Among 12 films that contain hafnium, a crystal is sought whose electron affinity is 5.1 eV ± 0.1 eV. Candidates are calculated one by one with PBEsol in GPAW.

The table lists the band gap of each candidate as obtained in earlier calculations.

| candidate | crystal structure | film | band gap (eV) |
|---|---|---|---|
| Hf3Sn3Te2S10(110) | – | 8 Å, Te at the surface | 0.31 |
| MgHfTiO5(100) | C2/m | 10.0 Å | 2.64 |
| Sr2HfSnO6(100) | I4/m | 8.5 Å | 2.52 |
| BaSrHf2O6(100) | I-42m | 5.8 Å | 3.58 |
| Hf3S2O4(100) | – | 8 Å, S at the surface | 1.52 |
| HfTiS4(010) | Cmmm | 8.4 Å | 0.32 |
| Hf2TiO6(010) | – | 8 Å, Ti at the surface | 2.32 |
| BaHfAg2O4(010) | C2/m | 6.8 Å | 2.16 |
| HfC(110) | zinc blende | 7.1 Å | 0.34 |
| HfGeTe4(110) | Cmc2_1 | 7.7 Å | 0.63 |
| HfGeO4(100) | I-4m2 | 5.7 Å | 2.59 |
| HfTiSe4(110) | I4_1/amd | 12.5 Å | 0.76 |

Among films that contain hafnium, a larger band gap has in earlier results mostly gone with a smaller electron affinity. The choice of candidates follows this rule.

Calculation begins with HfGeO4(100), which gives 3.8 eV. Too low. Next: Hf3S2O4(100), with a smaller band gap (1.52 eV). Result: 5.1 eV. The tolerance is met, and this crystal is the one looked for. The search took two runs.